### Finding a crystal with a chosen effective hole mass among crystals that contain indium

This entry searches 12 crystals that contain indium for an effective hole mass of 1.29 mₑ. A deviation of 0.09 mₑ is accepted. Each candidate is calculated in turn with r2SCAN in the unnamed code.

The table below lists one value per candidate. That value is the band gap, taken from earlier calculations.

```
candidate      structure  band gap (eV)
Al3In2As3P2          R3m           1.28
AlGa2InSbAs3          Pm           0.66
AlGa2In2P5           R3m           1.31
LuYIn2O6            Imm2           2.66
Al2In3P5           I-4m2           1.66
AlGaInSb2P        C222_1           0.56
AlInP2             I-42d           2.00
AlGaInAs3         C222_1           1.06
MgInPO5           P2_1/c           3.54
YSc3Al4In4N12       P3m1           2.07
In2TeS4             I4/m           1.86
LaNb2InO7          I-4m2           0.62
```

Among crystals that contain indium, a larger band gap mostly goes with a larger effective hole mass. This rule comes from earlier results. It is used to pick the next candidate.

The calculation for YSc3Al4In4N12 comes first. Its effective hole mass is 0.73 mₑ. The value is too low. The search moves to a larger band gap. For LuYIn2O6, with 2.66 eV, the result is 1.34 mₑ. The crystal matches the target within the tolerance. No further candidates are needed.